Among 13 crystals of space group R-3m, we look for a volume per atom of 7.38 Å³ within 0.40 Å³, computing each candidate with MACE-MPA-0 in MACE 0.3.16. We start from the mean atomic mass, which is known for all candidates:

```
candidate  mean atomic mass (u)
InCo                       86.9
BaSrTe2                   120.0
AlCo2Rh                    61.9
Pt3Ru2                    157.5
In2CN                      63.9
AlCuS2                     38.7
Co3Pd                      70.8
TiTaNb2N4                  58.8
B                          10.8
Zr2W3N5                    80.4
Al3NO3                     20.4
TaC                        96.5
Rh3Sn2S2                   87.2
```

Among crystals of space group R-3m, a higher mean atomic mass mostly goes with a larger volume per atom, according to earlier results. We use this to pick the next candidate.

We start with AlCuS2. The calculation gives 18.74 Å³. Since the result is too high, we go to a lower mean atomic mass: B, at 10.8 u, gives 7.17 Å³. The result lies within the tolerance. We take this crystal as the answer and end the search.